I want the biaxial strain in the (0001) plane that brings the minimum direct gap of Sc3InO6 (R3) to 3.5 eV, within 0.1 eV, and I find it through PBE calculations in VASP. The available settings are -2, -1, 0, +1 and +2 %. I cannot run the calculation at any other value.

Starting at 0 %, I get 3.8 eV. Since the result is too high and one point does not show the direction, I add a run at -1 %. It yields 3.9 eV. Drawing a straight line through the last two points, I expect the target at about +3.0 %. The run at +2 %, the nearest setting, gives 3.5 eV. That is within the tolerance, so the search stops here.

For reference, here are all the runs from this workflow in the order in which they were carried out.

```
strain (%)	minimum direct gap (eV)
0	3.8
-1	3.9
2	3.5
```